We look for the biaxial strain in the (0001) plane at which Ta3AlC2 (P6_3/mmc) has a volume per atom of 13.25 Å³, within 0.02 Å³, using PBEsol calculations in VASP. Calculations are available only at the following settings: -1, 0, +1 and +2 %.

The first run, at 0 %, gives 13.07 Å³.

So far the result is too low. It is known that stretching a crystal usually gives it more volume. The search therefore continues with +1 % and obtains 13.24 Å³.

This lies within the tolerance of the target, so the search ends after two runs.